# Si7Sn3 (R3m) and the biaxial strain in the (0001) plane needed for a target mean nearest-neighbour distance

To find where the mean nearest-neighbour distance of Si7Sn3 (R3m) comes to 2.4889 Å, within 0.0008 Å, we vary the biaxial strain in the (0001) plane and calculate each setting with GFN1-xTB in tblite 0.8.0. Only the settings -0.75, 0, +0.75 and +1.5 % are available for calculation.

A first calculation at 0 % yields 2.4938 Å. The value so far is too high. Since stretching a crystal usually moves its atoms apart, the next run moves to -0.75 %, which gives 2.4886 Å. This one is within the tolerance, and the search finishes. To reach precisely 2.4889 Å, interpolation between the runs suggests a setting of about -0.707 %.